**Screening crystals of space group R3m for a target elastic constant C12**

This search covers 11 crystals of space group R3m. The aim is an elastic constant C12 of 50 GPa, within 3 GPa, calculated with PBE in VASP, one crystal after another.

The volumes per atom of the candidates come from earlier calculations and are listed below.

| candidate | volume per atom (Å³) |
|---|---|
| Al5AsP4 | 21.371 |
| RbScPBr | 28.659 |
| HgCdTe2 | 36.564 |
| Al4InSb5 | 31.407 |
| ZnGeN2 | 11.981 |
| CsRbPtBr3Cl3 | 33.826 |
| InAlN2 | 13.246 |
| Cu3AuSO | 17.581 |
| Cd3Hg2Se2S3 | 27.927 |
| SrCaNCl | 21.416 |
| Ti2Si3C5 | 11.569 |

Among crystals of space group R3m, a larger volume per atom mostly goes with a lower elastic constant C12, according to earlier results. The search uses this to pick candidates. The calculation for SrCaNCl, our first pick, gives 33 GPa. Too low. We pick Cu3AuSO with a smaller volume per atom of 17.581 Å³ and obtain 80 GPa. We fit a straight line to the last two results and find a volume per atom of about 20.029 Å³. Among the rest, Al5AsP4 (21.371 Å³) is nearest. It gives 49 GPa. This is the crystal we want, and the search ends.